InH2F (P4/mmm) and the strain along [001] under uniaxial stress needed for a target density

We look for the strain along [001] under uniaxial stress that brings the density of InH2F (P4/mmm) to 3.79 g/cm³, within 0.01 g/cm³, using LDA calculations in SIESTA. Each candidate setting must come from this list: -1.5, -0.75, 0, +0.75 and +1.5 %.

The search opens at 0 % with a result of 3.77 g/cm³. The value so far is too low. Since stretching a crystal usually lowers its density, the next run moves to -0.75 %, which gives 3.79 g/cm³. The value falls inside the tolerance around the target, which ends the search after two runs.